### Identifying a crystal with the required mean nearest-neighbour distance from among crystals that contain tin

This memo sets out a search among 11 crystals that contain tin for a mean nearest-neighbour distance of 2.793 Å within 0.050 Å, calculating one candidate at a time with PET-OMat-S in UPET. Known values of mean atomic mass for the candidates are as follows.

```
candidate	mean atomic mass (u)
Ge3SnTe2SeS (Pm)	87.9
HfSnO4 (I4_1/amd)	60.2
Sn2TeSe (R-3m)	111.0
CuSn (R-3m)	91.1
InPtSn (I-4m2)	142.9
GeSn6C5 (Cm)	70.4
Hf3Sn3N8 (R-3m)	71.7
SiGe2Sn3N8 (Pm)	45.8
GeSn (I-4m2)	95.7
SiGeSnN4 (P2_1/m)	39.4
Sn4TeSe3 (Cmmm)	104.9
```

The selection draws on earlier results for crystals that contain tin, in which a higher mean atomic mass has mostly been accompanied by a larger mean nearest-neighbour distance.

1. First candidate: GeSn, giving a mean nearest-neighbour distance of 2.884 Å.
2. Being too high, this points towards a lower mean atomic mass. The candidate CuSn, with a mean atomic mass of 91.1 u, gives 2.759 Å.

That identifies the crystal sought. The search is complete after two runs.